Search over biaxial strain in the (0001) plane for a chosen density of BP (P-6m2)

At which biaxial strain in the (0001) plane does the density of BP (P-6m2) come to 2.13 g/cm³, within 0.01 g/cm³? This was answered with rev-vdW-DF2 calculations in VASP. Runs were possible only at -2, -1, 0, +1 and +2 %.

Run 1 was made at 0 % and gave 2.17 g/cm³.

The value so far was too high. Since stretching a crystal usually lowers its density, the next run used +2 %, which gave 2.09 g/cm³.

From a straight line through the last two points, the target lay at about +1.0 %. A run at the nearest available setting, +1 %, returned 2.13 g/cm³.

This was within the tolerance, and the search for 2.13 g/cm³ ended after three runs.